Which of the crystals that contain aluminium has the wanted formation energy?

We look for a formation energy of -0.735 eV/atom, to within 0.070 eV/atom, among 11 crystals that contain aluminium, calculating the candidates one by one with HSE06 in VASP.

Earlier calculations provide the mean nearest-neighbour distance of every candidate. We collect them in the following table.

| candidate | structure | mean nearest-neighbour distance (Å) |
|---|---|---|
| AlCdPS | R3m | 2.3709 |
| AlAgTe2 | P-4m2 | 2.6846 |
| Al2GaAg3S6 | P31m | 2.4140 |
| ZnAlSeN | R3m | 2.0932 |
| AlAgO2 | P3m1 | 1.9767 |
| Al2Ga4Sb3P3 | P3m1 | 2.4585 |
| Al2Ir | antifluorite | 2.5331 |
| AlSb | NiAs type | 2.8530 |
| LaYAl2O6 | P-3m1 | 1.9407 |
| AlAuHg2S4 | I-42m | 2.3749 |
| Al3Ga5P4N4 | P1 | 2.0392 |

Earlier results for crystals that contain aluminium show that those with a larger mean nearest-neighbour distance mostly have a higher formation energy, and we use this to guide the choice.

For the first candidate, AlAuHg2S4, the calculation gives -0.452 eV/atom.

The value is too high. AlCdPS has a smaller mean nearest-neighbour distance, namely 2.3709 Å, so it comes next, giving -0.739 eV/atom.

This is the crystal we were looking for, and the search ends here.